# A wanted band gap among crystals of space group P2/m

Which of 14 crystals of space group P2/m has a band gap of 2.233 eV, within 0.070 eV? The band gap is calculated with PBE0@PBE in GPAW 26.7.0, one candidate at a time. These values rest on structures relaxed earlier with PBE+D3(BJ).

Below, the candidates are listed with their known mean atomic masses.

```
candidate  mean atomic mass (u)
Ga4TeSe2S                    75
ZrHfS4                       66
Bi2Se2S                     122
TaSbBr8                      94
TaSbF8                       45
SiSnS4                       46
SnSeS                        77
AgSbBr4                      92
Al4Se3S3                     44
AgSbH4O4                     30
W2Se3S                      106
AgBiH4O4                     38
ZrHfSe2S2                    82
AgAsH4O4                     25
```

Earlier results for crystals of space group P2/m show that those with a higher mean atomic mass mostly have a smaller band gap. This guides the choice of the next candidate. We start with AgBiH4O4. Its band gap comes out as 3.488 eV. That is above the target, so the next candidate has a higher mean atomic mass: SnSeS, at 77 u. It gives 2.006 eV. Through the last two results a straight line suggests a mean atomic mass near 71 u. Ga4TeSe2S, at 75 u, is the nearest of the remaining candidates and gives 2.127 eV. That is below the target, so the next candidate has a lower mean atomic mass: ZrHfS4, at 66 u. It gives 2.277 eV. So this crystal meets the target 2.233 eV, and no further candidates need to be checked.